**Selecting from crystals that contain ruthenium by bulk modulus**

The target is a bulk modulus of 274.86 GPa, within 6.00 GPa. The candidates are 12 crystals that contain ruthenium. Each run uses PET-OMAD-S in UPET on one candidate.

The volume per atom of each candidate is known from earlier calculations. The table lists these values.

```
candidate   structure  volume per atom (Å³)
CuRu3            Pmm2                  12.9
AlRu2W        Heusler                  14.0
Rh3Ru      Cu3Au type                  13.4
IrRu2       CdI2 type                  13.6
IrRuGe2        Pmc2_1                  14.7
CuRuMo2          P4mm                  13.9
Ti3RuOs2        P-3m1                  14.3
TiNb2Ru3       P4/mmm                  15.0
LiCd2Ru       Heusler                  16.2
Ti2AlRu        P4/mmm                  14.9
AlRu3Si2        P-3m1                  12.5
TiRu6Mo        P4/mmm                  13.8
```

Among crystals that contain ruthenium, a larger volume per atom mostly goes with a lower bulk modulus. The search uses this to pick candidates. The first candidate is Ti2AlRu. Its bulk modulus comes out as 147.46 GPa. The result is too low. So the search turns to a smaller volume per atom. The choice is CuRu3, at 12.9 Å³. Its result is 277.02 GPa. The result matches the target of 274.86 GPa within the tolerance. The search ends with this crystal.